We have 14 crystals of space group R3m and want one whose band gap is 3.030 eV, give or take 0.100 eV. We calculate the band gap for one candidate after another with WC in Quantum ESPRESSO. We take the crystal structures as relaxed beforehand with r2SCAN, and compute everything here on top of them.

We start with what we have, the mean atomic mass of every candidate:

| candidate | mean atomic mass (u) |
|---|---|
| RbSe3Cl | 71.6 |
| AlIn4As5 | 86.1 |
| ZrHf2CN | 94.8 |
| AlGa3TlN5 | 51.1 |
| ZnHgSe2 | 106.0 |
| YSc2Al2N5 | 30.3 |
| CoNiPt2Si2 | 94.0 |
| KNO3 | 20.2 |
| AlIn4Sb5 | 109.5 |
| YSc2Ga2N5 | 38.8 |
| YSc2In2N5 | 47.8 |
| RbClO3 | 33.8 |
| SrZrO2 | 52.7 |
| SnPb4TeS4 | 120.3 |

Among crystals of space group R3m, a higher mean atomic mass mostly goes with a smaller band gap, judging by earlier results. That guides our choice here. We start with YSc2In2N5, and its band gap comes out at 1.144 eV. Too low. We move to a lower mean atomic mass and take KNO3, whose mean atomic mass is 20.2 u. It gives 3.047 eV. The calculation for KNO3 gives 3.047 eV, and that meets the target.